The search covers 14 crystals of three elements, with the goal of an effective hole mass of 0.630 mₑ within 0.040 mₑ. One candidate at a time is calculated with PBEsol, run in GPAW. The table below gives the band gap of each candidate, taken from earlier calculations.

<table>
<tr><th>candidate</th><th>band gap (eV)</th></tr>
<tr><td>SiGe2S6 (C2)</td><td>1.5</td></tr>
<tr><td>Ca6TiO8 (Fm-3m)</td><td>3.5</td></tr>
<tr><td>Na3I2Br (P-6m2)</td><td>3.1</td></tr>
<tr><td>Cd8Te7Se (Pmm2)</td><td>0.5</td></tr>
<tr><td>LiNbS3 (R-3)</td><td>0.9</td></tr>
<tr><td>Ge2N2O (Imm2)</td><td>2.6</td></tr>
<tr><td>Li2HgI4 (P-42m)</td><td>1.6</td></tr>
<tr><td>CaPbO2 (P-6m2)</td><td>1.4</td></tr>
<tr><td>Ga3AlAs4 (Pmm2)</td><td>0.7</td></tr>
<tr><td>Cd7HgS8 (Cm)</td><td>0.8</td></tr>
<tr><td>TiSn3O6 (P4/mmm)</td><td>1.2</td></tr>
<tr><td>CaZn5O6 (R3)</td><td>1.1</td></tr>
<tr><td>AlHO2 (Pmn2_1)</td><td>5.9</td></tr>
<tr><td>KTlI2 (P-3m1)</td><td>2.8</td></tr>
</table>

Among crystals of three elements, a larger band gap has mostly gone together with a larger effective hole mass in earlier results, and the search uses this as a guide. The first calculation, for Cd7HgS8, yields an effective hole mass of 0.271 mₑ. To raise the value toward the target, we move to a larger band gap with Li2HgI4, whose band gap is 1.6 eV. Its result is 0.608 mₑ. This is the crystal the search was looking for, so no further candidates need to be checked.